Goal: an effective hole mass of 0.294 mₑ, within 0.060 mₑ. Candidates: 8 crystals that contain zinc. Method: PBE in VASP 6.6.1, one candidate per run. The crystal structures were relaxed beforehand with PBEsol.

From earlier calculations, the band gap of each candidate is known:

\begin{tabular}{lrr}
\hline
candidate & structure & band gap (eV) \\
\hline
Zn6Te5Se & C2 & 1.22 \\
MgSc4ZnO8 & F-43m & 3.65 \\
ZnCdC2O6 & R-3 & 3.37 \\
ZnCd3HgTe5 & Cm & 0.48 \\
Zn3HgTe3S & Pmm2 & 0.59 \\
Zn6SeS5 & P3m1 & 1.69 \\
Zn3PbTe4 & P6\_3mc & 0.36 \\
ZnCdC2O6 & R32 & 3.27 \\
\hline
\end{tabular}

Earlier results for crystals that contain zinc give a useful rule. A larger band gap mostly comes with a larger effective hole mass. So the band gap guides the choice. We start with Zn3HgTe3S. The result is 0.142 mₑ. Since the result is too low, we choose a crystal with a larger band gap. This is Zn6Te5Se, at 1.22 eV. Its result is 0.198 mₑ. This is too low. So the next crystal should have a larger band gap. We take Zn6SeS5, with band gap 1.69 eV. It gives 0.423 mₑ. The search ends here without a match. The results so far and the search rule place the wanted band gap between 1.22 eV and 1.69 eV. No untried candidate falls in that range. The closest result is that of Zn6Te5Se, at 0.198 mₑ.